Finding the biaxial strain in the (001) plane that gives GaAlN2 (Cm) the wanted strain normal to the plane

For GaAlN2 (Cm), the strain normal to the plane should come to −1.46 %, within 0.20 %, and the task is to find the biaxial strain in the (001) plane that does this. Calculations are made with SevenNet-l3i5+D3(BJ) in SevenNet 0.13.0. The setup allows runs at -2, -1, +1 and +2 %, with no settings in between or beyond these.

Starting at +1 %, the calculation gives −0.78 %. The value so far is too high. Since a crystal that is stretched in a plane usually gets thinner across it, the next run moves to +2 %, which gives −1.57 %. That is close enough to the target of −1.46 %, and the search stops after two runs. Between the runs, an interpolation puts the exact value of −1.46 % at about +1.86 %.